Finding a suitable maximum gap near the Fermi level among caesium-doped crystals

We have 10 caesium-doped crystals and want one with a maximum gap near the Fermi level of 3.19 eV, within 0.20 eV. The maximum gap near the Fermi level is calculated for one candidate at a time, with PBE using VASP. The table below lists the distance to the site's neighbours of each candidate, taken from earlier calculations.

| candidate | crystal structure | defect | mean distance to neighbours (Å) |
|---|---|---|---|
| Ba2ZrHfO6 | Fm-3m | Cs-doped, cell of 40 atoms | 3.077 |
| BaTiO3 | R3m | Cs-doped, −1.6% biaxial strain in the (0001) plane, cell of 35 atoms | 2.929 |
| Rb2KGaF6 | Fm-3m | Cs-doped, cell of 40 atoms | 2.674 |
| K2AgAs | Cmcm | Cs-doped, cell of 32 atoms | 3.833 |
| Ba2SrZr3O9 | P-3m1 | Cs-doped, cell of 30 atoms | 3.048 |
| KNbSO2 | P4mm | Cs-doped, cell of 30 atoms | 3.156 |
| K2MgZnF6 | Fm-3m | Cs-doped, cell of 30 atoms | 2.967 |
| RbScCdN2 | P-4m2 | Cs-doped, cell of 30 atoms | 3.255 |
| RbNaH2 | P4/mmm | Cs-doped, cell of 32 atoms | 2.899 |
| BaSrO2 | P4/mmm | Cs-doped, cell of 32 atoms | 2.858 |

Earlier results for caesium-doped crystals show that those with a larger distance to the site's neighbours mostly have a smaller maximum gap near the Fermi level, and this guides the choice of candidates.

The search starts with Cs-doped K2AgAs, which gives 1.04 eV. That is too low, so the next candidate should have a smaller distance to the site's neighbours: Cs-doped RbScCdN2, at 3.255 Å. It gives 0.37 eV. Cs-doped RbScCdN2 does not behave as the rule of thumb predicts, since its result moved away from the target. So other factors besides the distance to the site's neighbours play a part, and the search continues. As the value falls short of the target, a crystal with a smaller distance to the site's neighbours is chosen next. This is Cs-doped Rb2KGaF6, at 2.674 Å, and the result is 5.71 eV. This is too high, so a crystal with a larger distance to the site's neighbours comes next: Cs-doped Ba2ZrHfO6, with 3.077 Å. It gives 3.37 eV. This crystal therefore meets the target, and the search stops after four runs.